We look among 11 crystals of space group Pm-3m for one with a density of states near the Fermi level of 0.116 states/eV per atom, to within 0.020 states/eV per atom. Each candidate is calculated separately with rSCAN in GPAW.

For each candidate the mean atomic mass is known in advance. The values are as follows.

\begin{tabular}{lr}
\hline
candidate & mean atomic mass (u) \\
\hline
YC6 & 23 \\
S & 32 \\
Sb & 122 \\
Sn & 119 \\
LaB6 & 29 \\
YGa6 & 72 \\
Te & 128 \\
YB6 & 22 \\
As & 75 \\
Se & 79 \\
In & 115 \\
\hline
\end{tabular}

For crystals of space group Pm-3m, previous results indicate that the density of states near the Fermi level mostly rises with the mean atomic mass: a higher mean atomic mass tends to mean a higher density of states near the Fermi level. The choice of candidate follows this trend.

1. Starting with In, we obtain 0.517 states/eV per atom.
2. Too high. We move to a crystal with a lower mean atomic mass, namely YB6 (22 u), which gives 0.116 states/eV per atom.

This is close enough to the target, and the search among the candidates ends here after two runs.